**Selecting from silver-doped crystals by change in volume per atom**

For 10 silver-doped crystals, LDA calculations in VASP determine the change in volume per atom one crystal at a time until one matches -1.959 % within 0.100 %.

From earlier calculations, the distance to the site's neighbours of every candidate is known:

| candidate | crystal structure | defect | mean distance to neighbours (Å) |
|---|---|---|---|
| SnPbSe2 | R-3m | Ag-doped, cell of 28 atoms | 2.871 |
| MgS | P6_3mc | Ag-doped, cell of 32 atoms | 2.458 |
| BaMg14Ga | Amm2 | Ag-doped, cell of 32 atoms | 3.121 |
| AlCu | R-3m | Ag-doped, cell of 32 atoms | 2.705 |
| Al6NiRu | P-6m2 | Ag-doped, cell of 32 atoms | 2.696 |
| MgZnO2 | R-3m | Ag-doped, cell of 28 atoms | 2.232 |
| Mg2Zn3O5 | Cm | Ag-doped, cell of 30 atoms | 2.170 |
| MgSnSeS | R3m | Ag-doped, cell of 28 atoms | 2.748 |
| YCu4Pt | F-43m | Ag-doped, cell of 24 atoms | 2.517 |
| AlCuPt2 | P4/mmm | Ag-doped, cell of 32 atoms | 2.694 |

Earlier results for silver-doped crystals show that those with a larger distance to the site's neighbours mostly have a smaller change in volume per atom. This guides the choice among the candidates.

For Ag-doped Mg2Zn3O5, the first candidate, the calculation yields 1.758 %.

That is too high, so the next candidate has a larger distance to the site's neighbours: Ag-doped SnPbSe2, at 2.871 Å. It gives -1.978 %.

This is the crystal the search looks for, so the search stops.